The aim is to find the pressure at which ZrPbN2 (P3m1) has a lattice parameter a of 3.486 Å, to within 0.003 Å. Calculations were performed with r2SCAN+rVV10 using the unnamed code. The search is restricted to the computed settings, namely 0, 1.5, 3, 4.5 and 6 GPa.

The run at 6 GPa, the first of the series, gives 3.461 Å. As pressure usually shortens the lattice parameters, and the value obtained so far was too low, the search continued with 4.5 GPa. The result was 3.474 Å.

A linear estimate from the last two results places the target near 3.1 GPa. The closest setting, 3 GPa, gives 3.487 Å. The search therefore ends, having required three runs in total.